# A target effective electron mass among crystals that contain oxygen

The question here is which of 12 crystals that contain oxygen has an effective electron mass of 0.727 mₑ, within 0.070 mₑ. The effective electron mass is calculated for one candidate at a time with PBEsol in VASP 6.6.1. For each candidate, the band gap is already known from earlier calculations and is given in the following table.

```
candidate     structure  band gap (eV)
ScTaO4              P-1          3.377
Sr3ZrHfO7          I4mm          3.271
Si3CO8             Fmm2          5.422
Zn3AgSbO6          R-3c          0.411
Al2GaInO6         P-6m2          1.964
ScBiSO2            Cmcm          1.411
BaSc2HfO6        P4/mmm          1.538
Mg2ZnCdW4O16         C2          3.095
BaHfSO2          P4/mmm          1.993
BaCaTiSnO6          I-4          2.942
Y2TiSiO7             Cm          4.317
YAl2InO6          P-3m1          2.618
```

Earlier results for crystals that contain oxygen show that those with a larger band gap mostly have a larger effective electron mass. This guides the choice among the candidates. The first candidate is BaHfSO2, with an effective electron mass of 0.376 mₑ. Too low a result points to a larger band gap, and YAl2InO6, at 2.618 eV, is calculated next, yielding 0.400 mₑ. With the value too low, Mg2ZnCdW4O16 follows, having a larger band gap of 3.095 eV. It gives 2.101 mₑ. A straight line through the last two results puts the target at a band gap of about 2.710 eV. Of the candidates left, BaCaTiSnO6 comes nearest at 2.942 eV, and it gives 0.748 mₑ. This crystal is therefore the one that was sought.